## Selection of crystals that contain silver by basal-plane phonon-limited resistivity at 300 K

Among 15 crystals that contain silver, one is sought whose basal-plane phonon-limited resistivity at 300 K lies within 1.00 μΩ cm of 4.81 μΩ cm. Candidates are calculated one after the other, using r2SCAN in the unnamed code.

The table lists the Drude plasma energy of each candidate, taken from earlier calculations.

| candidate | structure | Drude plasma energy (eV) |
|---|---|---|
| Ag3Sn | I4/mmm | 7.054 |
| SrAgO2 | P4/mmm | 4.527 |
| Al3Ni2Ag | P4/mmm | 7.039 |
| InAg5 | R32 | 7.248 |
| CaAg2Ge2 | I4/mmm | 5.393 |
| InAg2Au | P3m1 | 6.928 |
| TiAl2Ag | P-6m2 | 3.846 |
| Ag2O | CdI2 type | 4.574 |
| In3NiAg | P3m1 | 5.323 |
| AgPt2 | I4/mmm | 6.024 |
| SrGa2Ag3 | P6/mmm | 5.311 |
| AlAg | P3m1 | 6.625 |
| Ti2Ag | I4/mmm | 3.955 |
| Al3Co2Ag | P4/mmm | 4.250 |
| TiAg | P-3m1 | 2.507 |

Earlier results for crystals that contain silver show that a higher Drude plasma energy mostly goes with a lower basal-plane phonon-limited resistivity at 300 K. This guides the choice of candidates.

The first run is for InAg2Au. Its basal-plane phonon-limited resistivity at 300 K is 8.81 μΩ cm. Above the target. The search turns to Ag3Sn, whose Drude plasma energy is 7.054 eV, a higher value. Its result is 9.55 μΩ cm. The run for Ag3Sn went the wrong way. The Drude plasma energy evidently does not settle the outcome by itself. To lower the result, the search moves to a higher Drude plasma energy, choosing InAg5 (7.248 eV). Its result is 5.14 μΩ cm. The search ends with this crystal, after three runs. Its result is within the tolerance.